# A crystal with the wanted density among crystals of three elements

Goal: among 12 crystals of three elements, find one with a density of 6.533 g/cm³ (tolerance 0.300 g/cm³). Each candidate is calculated separately in the unnamed code at the PBEsol level. For each candidate the table gives the mean atomic mass, which is known beforehand.

```
candidate     structure  mean atomic mass (u)
Si4PbC5             R3m                 37.96
MgZn3Ag2           Cmcm                 72.70
ZrTa3C4            Cmmm                 85.26
ZrVN             P4/nmm                 52.06
NbRuSi     half-Heusler                 74.02
W4SiGe7            Imm2                105.99
TiCdN2             P3m1                 47.07
MnFe6Co            Amm2                 56.12
AlGa7As8             Pm                 69.65
Ru3MoSi2         P4/mmm                 75.89
GeSnO4             Pmmm                 42.56
Mn2CoPt          P4/mmm                 90.97
```

Among crystals of three elements, a higher mean atomic mass mostly goes with a higher density, according to earlier results. The choice follows this.

Starting with ZrVN, the density comes out at 6.922 g/cm³.

To bring the value down, TiCdN2 is chosen (mean atomic mass 47.07 u, lower). Result: 6.583 g/cm³.

This crystal fits the target, and the search ends after two runs.